Which of 14 crystals that contain calcium has a formation energy of −2.47 eV/atom, within 0.10 eV/atom? To answer this, we run PBEsol calculations in VASP, one candidate at a time.

From earlier calculations, I already know the mean nearest-neighbour distance of every candidate:

| candidate | structure | mean nearest-neighbour distance (Å) |
|---|---|---|
| CaZrIr4 | Pmma | 2.706 |
| Ca2MgCdPd | Imm2 | 2.891 |
| Ca2Mg4Bi3As | P3m1 | 2.892 |
| CaZnO2 | R3m | 2.028 |
| Ca2NCl | P-3m1 | 2.550 |
| BaCaH4 | Pmn2_1 | 2.383 |
| SrCa3 | P6_3/mmc | 3.889 |
| CaCoCO2 | P4/mmm | 1.999 |
| CaMo2PbO8 | I-4 | 1.902 |
| CaTiMoO6 | P312 | 1.968 |
| CaPbF6 | Fm-3m | 2.096 |
| CaCu2GeTe4 | Aem2 | 2.615 |
| SrCaTi2O6 | I4mm | 2.018 |
| CaAlSnBO6 | R3 | 1.682 |

The choice follows a trend from earlier results. In crystals that contain calcium, the formation energy is mostly higher when the mean nearest-neighbour distance is larger.

For the first candidate, CaCoCO2, we obtain −0.69 eV/atom. Since the last value is too high, the next candidate is CaAlSnBO6, with a smaller mean nearest-neighbour distance of 1.682 Å. We obtain −2.46 eV/atom. The search stops here, after two runs, because this crystal meets the target closely enough.